This search determines the biaxial strain in the (010) plane that brings the volume per atom of NaHO (Pbcm) to 9.70 Å³ (tolerance 0.01 Å³). Each run is a PBEsol calculation in Quantum ESPRESSO 7.5. Runs are available only at -0.75, 0, +0.75 and +1.5 %.

The search starts at 0 %, where the value is 9.60 Å³. Because stretching a crystal usually gives it more volume, a value that is too low calls for a move toward +0.75 %. That run gives 9.65 Å³. The last two results, joined by a straight line, point to about +1.50 %. We run the nearest available setting, +1.5 %, and obtain 9.70 Å³. The value falls inside the tolerance, and the search ends here.